**Dependence of the mean nearest-neighbour distance of TiS (NiAs type) on biaxial strain in the (0001) plane, with a search for a set value**

Calculations with PET-OMAD-S in UPET 0.3.1 serve to establish the biaxial strain in the (0001) plane at which TiS (NiAs type) attains a mean nearest-neighbour distance of 2.4607 Å, within 0.0006 Å. The available runs are restricted to the settings 0, +0.75, +1.5 and +2.25 %.

A first calculation at 0 % gives 2.4477 Å. It is known that stretching a crystal usually moves its atoms apart. With the present value too low, the appropriate next setting is +1.5 %, and it gives 2.4567 Å. A linear estimate from the last two runs places the target near +2.17 %. The closest setting available, +2.25 %, yields 2.4607 Å. This meets the target within the tolerance, and the search is concluded.

The following table summarises every run in the order in which it was carried out.

| strain (%) | mean nearest-neighbour distance (Å) |
|---|---|
| 0 | 2.4477 |
| 1.5 | 2.4567 |
| 2.25 | 2.4607 |